We want to find the pressure at which Ga3AlN4 (P3m1) has a lattice parameter a of 3.1391 Å, to within 0.0040 Å. The calculations use PBEsol in VASP. Only the settings 0, 5, 10 and 20 GPa can actually be computed here.

At 0 GPa, the first result is 3.1637 Å. The current value is too high. From physics, pressure usually shortens the lattice parameters, so the search moves on to 5 GPa. The result is 3.1381 Å. That meets the target, so we stop after two runs.